The question is which of 10 films with (10-10) faces has a surface energy of 0.279 J/m², within 0.060 J/m². The surface energy is calculated for one candidate at a time with MACE-MPA-0 in MACE. Earlier calculations provide mean nearest-neighbour distance for all candidates, as summarised below.

| candidate | crystal structure | film | mean nearest-neighbour distance (Å) |
|---|---|---|---|
| Al5GaN6(10-10) | P31m | 9.4 Å | 1.8643 |
| PtTe2(10-10) | CdI2 type | 14.0 Å | 2.6832 |
| Sc2GaInO6(10-10) | P-3m1 | 5.8 Å | 2.0147 |
| Ta2C(10-10) | CdI2 type | 5.4 Å | 2.1162 |
| Pb(10-10) | hcp | 17.9 Å | 3.4647 |
| AlGaInAs3(10-10) | P6_3mc | 10.6 Å | 2.5029 |
| HfN(10-10) | NiAs type | 10.8 Å | 2.2247 |
| ZnCu(10-10) | R-3m | 3.8 Å | 2.5168 |
| ZnO(10-10) | wurtzite | 11.2 Å | 1.9523 |
| NiAu(10-10) | R-3m | 6.5 Å | 2.5625 |

Since earlier results for films with (10-10) faces show that a lower surface energy is mostly found together with a larger mean nearest-neighbour distance, the candidates were chosen accordingly.

The first candidate is NiAu(10-10), for which a surface energy of 0.985 J/m² is obtained. The value is too high. A candidate with a larger mean nearest-neighbour distance, PtTe2(10-10) at 2.6832 Å, was calculated next and yields 0.511 J/m². This is too high, so a crystal with a larger mean nearest-neighbour distance is taken next: Pb(10-10), with a mean nearest-neighbour distance of 3.4647 Å. It gives 0.273 J/m². This crystal meets the tolerance and is the one that was looked for.